**Solution: tuning the mean nearest-neighbour distance of TiC (rock salt) through the pressure**

The task is to find the pressure that brings the mean nearest-neighbour distance of TiC (rock salt) to 2.1318 Å within 0.0010 Å. I use GFN1-xTB in tblite for each run. Runs are only possible at 0, 3, 6 and 9 GPa.

Starting at 0 GPa, I get 2.1399 Å. 3 GPa is the next setting I try, because the value is too high and pressure usually brings the atoms closer together. It yields 2.1321 Å. With this I have met the target of 2.1318 Å after two runs.